### Locating the pressure that yields a desired lattice parameter b for Si5Ge3 (Cm)

We determine the pressure at which Si5Ge3 (Cm) attains a lattice parameter b of 3.7862 Å to within 0.0050 Å, using r2SCAN in VASP 6.6.1. The accessible settings are restricted to 0, 2, 4, 6 and 8 GPa.

The search begins at 0 GPa, with a result of 3.8886 Å.

2 GPa is chosen next because the value is too high and pressure usually shortens the lattice parameters. This run gives 3.8605 Å.

A straight line through the last two runs reaches the target at about 7.3 GPa. The nearest available setting, 8 GPa, gives 3.7894 Å.

This lies within the tolerance, and the search ends after three runs.

Below, the runs appear in the order in which they were made.

\begin{tabular}{lr}
\hline
pressure (GPa) & b (Å) \\
\hline
0 & 3.8886 \\
2 & 3.8605 \\
8 & 3.7894 \\
\hline
\end{tabular}